The share of Be replaced by Mg is varied until the lattice parameter a of BeTe (zinc blende) lies within 0.040 Å of 5.578 Å. The lattice parameter a is obtained with SevenNet-l3i5+D3(BJ) in SevenNet 0.13.0. Only the settings 0, 25, 75 and 100 % are available for calculation.

The first run, at 25 %, gives 5.794 Å.

This is above the target. Since one run gives no direction, a second is made at 100 %. The result is 6.412 Å.

The result moved away from the target. A run on the other side, at 0 %, gives 5.582 Å.

This result matches the target of 5.578 Å within the tolerance. The search ends here, after three runs.

The table below summarizes the runs described above in their original sequence.

```
share replaced (%),a (Å)
25,5.794
100,6.412
0,5.582
```